Target: a Fermi velocity of 2.31 ×10⁵ m/s for TiH2 (I4/mmm), give or take 0.06 ×10⁵ m/s. The setting to find is the biaxial strain in the (001) plane. Calculations are done with PBEsol in VASP 6.6.1. The available settings are -1.6, -0.8, 0, +0.8 and +1.6 %. There are no runs at any other setting.

At 0 %, the result is 2.50 ×10⁵ m/s. That is too high, and one run does not tell us which way to go. So a second run at -0.8 %: it gives 2.20 ×10⁵ m/s. So the target of 2.31 ×10⁵ m/s is bracketed by the neighbours -0.8 % and 0 %, yet both fall outside the tolerance. That ends the search with no setting found. -0.8 % is closest, giving 2.20 ×10⁵ m/s. On a straight line between the two, the target would sit at about -0.51 %.